### Target volume per atom for In2O3 (Pbcn) through adjustment of the share of In replaced by Al

The question here is at which share of In replaced by Al the volume per atom of In2O3 (Pbcn) reaches 11.867 Å³, within 0.200 Å³. We answer it with PBEsol calculations in VASP 6.6.1. Only the settings 0, 12.5, 62.5, 75 and 100 % can be computed, and the search is restricted to these values.

Our starting point is 62.5 %, which gives 9.550 Å³. Since the result is too low and the direction is not yet known, a second run follows at 12.5 %, giving 11.811 Å³. Since this is within the tolerance, we stop here.